## Screening gallium-doped crystals by substitution energy

Target: a substitution energy of 1.68 eV, within 0.06 eV. Candidates: 14 gallium-doped crystals. Each is calculated in turn with PBEsol in VASP. From earlier calculations, the change in volume per atom is known for every candidate:

| candidate | crystal structure | defect | change in volume (%) |
|---|---|---|---|
| In2SbAs | R3m | Ga-doped, cell of 28 atoms | -1.20 |
| Si5Ge | C2/m | Ga-doped, cell of 36 atoms | -0.06 |
| MgZnCdO3 | P2_1/m | Ga-doped, cell of 24 atoms | -0.57 |
| ZnAl2O4 | spinel | Ga-doped, cell of 28 atoms | 1.65 |
| PbSO3 | P2_1/m | Ga-doped, cell of 30 atoms | -0.08 |
| Cd4TeSeS2 | P3m1 | Ga-doped, cell of 32 atoms | -0.32 |
| Al3S4 | Fd-3m | Ga-doped, cell of 28 atoms | 0.99 |
| Li2GePbS4 | I-42m | Ga-doped, cell of 32 atoms | -0.22 |
| HfTi3Si8 | Amm2 | Ga-doped, cell of 36 atoms | 0.47 |
| Al3AsP2 | P3m1 | Ga-doped, cell of 24 atoms | -0.12 |
| La4Pb3 | I-43d | Ga-doped, cell of 28 atoms | -1.20 |
| LuNbSi2O8 | I-4m2 | Ga-doped, cell of 36 atoms | 1.89 |
| ZnS | P6_3mc | Ga-doped, +1.6% biaxial strain in the (0001) plane, cell of 32 atoms | 0.54 |
| Si4Ge2SnC3 | R3m | Ga-doped, cell of 30 atoms | -0.01 |

The choice is guided by earlier results for gallium-doped crystals: where the change in volume per atom is larger, the substitution energy is mostly higher as well.

Ga-doped Li2GePbS4 comes first. Its substitution energy is 0.52 eV. The last result is too low. A larger change in volume per atom points to Ga-doped ZnS (0.54 %), which gives 1.50 eV. The result falls short of the target, so a crystal with a larger change in volume per atom follows. Ga-doped Al3S4, with 0.99 %, gives 0.61 eV. Ga-doped Al3S4 goes against the rule of thumb: its result lies further from the target. The change in volume per atom alone does not decide. The search goes on. Since the value is too low, Ga-doped ZnAl2O4 is tried next for its larger change in volume per atom of 1.65 %. It gives 1.71 eV. This is the crystal that was looked for, so the search ends.